Goal: a minimum direct gap of 4.3 eV ± 0.2 eV among 13 crystals that contain hydrogen. Candidates are calculated one by one (PBE, FLEUR). The crystal structures were relaxed beforehand with PBEsol. The mean atomic mass, already known, is listed for each candidate:

| candidate | mean atomic mass (u) |
|---|---|
| Mg2OsH6 (Fm-3m) | 27.21 |
| Mg3SbH3 (Pm-3m) | 28.24 |
| Na2HCl (R-3m) | 20.61 |
| BaHF (half-Heusler) | 52.45 |
| K2MgH2F2 (I4/mmm) | 20.36 |
| BaH2 (P6_3/mmc) | 46.45 |
| SrGaGeH (P3m1) | 57.75 |
| Ca5As3H (P6_3/mcm) | 47.35 |
| Mg4H7F (Amm2) | 10.27 |
| Sr2MgH6 (P-3m1) | 22.84 |
| CsH (rock salt) | 66.96 |
| MgCdHF3 (Cmcm) | 32.45 |
| CaHF (half-Heusler) | 20.03 |

Guide: for crystals that contain hydrogen, earlier results show a smaller minimum direct gap mostly where the mean atomic mass is higher.

The first run, for SrGaGeH, gives 0.5 eV.

The result is too low. K2MgH2F2, with the lower mean atomic mass of 20.36 u, follows and gives 4.9 eV.

By a straight line through the last two results, the target lies at a mean atomic mass of about 25.46 u, so Mg2OsH6 (27.21 u) is next: 3.4 eV.

A linear estimate places the target near a mean atomic mass of 23.10 u. Of the remaining candidates, Sr2MgH6 (22.84 u) is closest and yields 3.1 eV.

The result for Sr2MgH6 moved away from the target, against the rule of thumb, so mean atomic mass is not all that counts. The search continues. Since the result is too low, Na2HCl comes next. Its mean atomic mass of 20.61 u is lower. The calculation gives 4.2 eV.

This crystal is therefore the answer, found after five runs.